The aim is to locate the pressure for which SiC (P6_3mc) has a maximum zone-centre phonon frequency without LO shift of 923 cm⁻¹, accurate to 2 cm⁻¹, and Quantum ESPRESSO calculations at the PBEsol level serve this purpose. Because runs can be performed only at 0, 3, 6 and 9 GPa, the discussion that follows is confined to these settings.

At 0 GPa, the initial calculation yields 910 cm⁻¹. A value that is too low at the very end of the range leaves only the settings on one side to be tried, and the search accordingly moved to 3 GPa, where the result was 923 cm⁻¹. As this result falls within the tolerance around the target of 923 cm⁻¹, the search stopped at this point.